Goal: find the pressure at which the Fermi velocity of Ag (R-3m) reaches 13.638 ×10⁵ m/s, within 0.004 ×10⁵ m/s. Calculations with r2SCAN in VASP are used to answer this. Available settings for the runs: 0, 2, 4 and 8 GPa, and no others.

Starting point 0 GPa yields 13.626 ×10⁵ m/s. With the starting run at the edge of the range and its value too low, all remaining candidates lie on one side. Result for 2 GPa: 13.638 ×10⁵ m/s. That is within tolerance, so the search stops here.